### Which biaxial strain in the (10-10) plane gives Li6AsP (P-6m2) the wanted minimum direct gap

The target is a minimum direct gap of 2.03 eV for Li6AsP (P-6m2), with a tolerance of 0.03 eV. The setting varied is biaxial strain in the (10-10) plane. Each run is an SCAN calculation in VASP 6.6.1. The settings that can be computed are 0, +1.5, +3 and +4.5 %.

Starting at +1.5 % gives a value of 2.43 eV. This is too high. One run does not show which way to go, so a second run is made at +3 %. It gives 2.23 eV.

The next setting comes from a straight line through the last two runs, which gives about +4.5 %. The nearest available choice is +4.5 %. The run there gives 2.04 eV. This is within the tolerance of the target. The search ends.